# Search over strain along [001] under uniaxial stress for a target transverse strain in HfSi5N8 (I-4)

This entry tracks a search over strain along [001] under uniaxial stress for HfSi5N8 (I-4). The target is a transverse strain of 0.27 % within 0.06 %, and each run uses PBEsol in VASP 6.6.1. Runs can be done at -1.6, -0.8, +0.8 and +1.6 % only.

First run at -1.6 %: 0.54 %.

Because a crystal that is stretched in one direction usually shrinks across it, a value that is too high means stepping toward -0.8 %. Result: 0.27 %. Close enough to 0.27 %. Done after two runs.